The question is at which pressure the volume per atom of Ga2In6Te7S (Amm2) reaches 28.860 Å³, within 0.100 Å³. Calculations with TPSS in VASP 6.6.1 answer it. No runs can be made at settings other than 0, 1, 2 and 3 GPa.

The first run is made at 0 GPa. It gives 30.218 Å³.

The last result was too high. It follows from physics that pressure lowers the volume per atom. The search accordingly proceeds to 2 GPa. The run gives 27.997 Å³.

A linear estimate from the last two runs gives about 1.2 GPa. The closest setting available is 1 GPa. The run there gives 28.908 Å³.

This matches the target of 28.860 Å³ closely enough. The search ends.